## On the pressure required for a prescribed maximum zone-centre phonon frequency without LO shift of MgSnN2 (R3m)

The target is a maximum zone-centre phonon frequency without LO shift of 685.0 cm⁻¹ for MgSnN2 (R3m), within 2.0 cm⁻¹. The corresponding pressure is located by a sequence of PET-OMAD-S calculations in UPET 0.3.1. Only the settings 0, 2.5, 5, 7.5 and 10 GPa are accessible to the calculations.

Starting at 0 GPa, the calculation returns 660.9 cm⁻¹. The search began at an extreme of the available settings. The value obtained there was too low, which leaves only settings on one side. Of these, 2.5 GPa is taken next and gives 672.7 cm⁻¹. The straight line through the two most recent results meets the target at roughly 5.1 GPa. At 5 GPa, the nearest setting that can be used, the calculation gives 683.7 cm⁻¹. The target, 685.0 cm⁻¹, is thus reached within the tolerance after three runs.